Screening crystals of space group P2 by band gap

Using PBEsol in the unnamed code, I calculated the band gap for one candidate at a time, to find which of 9 crystals of space group P2 reaches 3.814 eV within 0.200 eV.

Earlier calculations provide the volume per atom for all of the candidates, which I list here.

| candidate | volume per atom (Å³) |
|---|---|
| ZrHfTiGeO8 | 12.5 |
| SiCO4 | 9.6 |
| TiSi3Sn2O12 | 15.1 |
| Na6WSnO8 | 12.3 |
| SnCO4 | 10.6 |
| GeCO4 | 10.1 |
| TiVWSi6 | 13.2 |
| Si3SnO8 | 8.7 |
| TiNbWSi6 | 13.8 |

In earlier results for crystals of space group P2, the volumes per atom and band gaps mostly move in opposite directions, a larger volume per atom going with a smaller band gap. I used this when choosing among the candidates.

The search began with Na6WSnO8, which gave 2.648 eV. To bring the value up, the next crystal needed a smaller volume per atom. I took SnCO4, with 10.6 Å³, and the result was 1.780 eV. The result for SnCO4 moved away from the target, against the rule of thumb, so the volume per atom is evidently not all that counts. I continued the search nonetheless. To bring the value up, the next crystal needed a smaller volume per atom. I took Si3SnO8, with 8.7 Å³, and the result was 3.745 eV. This is the crystal sought. The search took three runs in total.